We look for a work function of 3.336 eV, within 0.060 eV, among 11 films with (100) faces that contain silicon. Each candidate gets its own LDA calculation in SIESTA.

The mean nearest-neighbour distance of every candidate has been calculated before. These values appear in the table.

```
candidate	crystal structure	film	mean nearest-neighbour distance (Å)
CaPd2Si2(100)	I4/mmm	4.2 Å	2.48
NiPdSi2(100)	P2_1	13.5 Å	2.34
Cu3Si(100)	–	7 Å, Cu at the surface	2.42
HfTiNi2Si4(100)	–	8 Å, Hf at the surface	2.38
NiIrSi2(100)	Pmn2_1	3.5 Å	2.22
Zr9Si4As2(100)	–	11 Å, As at the surface	2.65
TiSiGe(100)	Fdd2	4.9 Å	2.35
Cu3Ag3Si2(100)	–	7 Å, Ag at the surface	2.46
TiNbNi2Si4(100)	–	8 Å, Nb at the surface	2.37
Zr9Si4C2(100)	–	11 Å, C at the surface	2.40
Zr3Si2(100)	–	11 Å, Si at the surface	2.61
```

Earlier results for films with (100) faces that contain silicon show that a larger mean nearest-neighbour distance mostly goes with a smaller work function. This guides the choice among these candidates. For the first candidate, CaPd2Si2(100), the work function is 4.102 eV. The result is above the target, so we pick a crystal with a larger mean nearest-neighbour distance. This is Zr3Si2(100), with 2.61 Å. It yields 3.322 eV. This is within the tolerance. The search is complete.